### Shear strain between [11-20] and [1-100] and the band gap of Al3AsP2 (P3m1)

At which shear strain between [11-20] and [1-100] does the band gap of Al3AsP2 (P3m1) reach 1.20 eV, within 0.01 eV? PBE+D3 calculations in GPAW 26.7.0 answer this. The geometries were relaxed with PBEsol prior to these calculations. The answer is limited to the computed settings, which are 0, +1.12, +2.25 and +3.38 %.

First run: 0 %, giving 1.34 eV.

Because the first run, at the end of the range, gave too high a value, all remaining candidates lie on one side. The next is +2.25 %, with a result of 1.20 eV. The result lies within the tolerance, and the search stops here.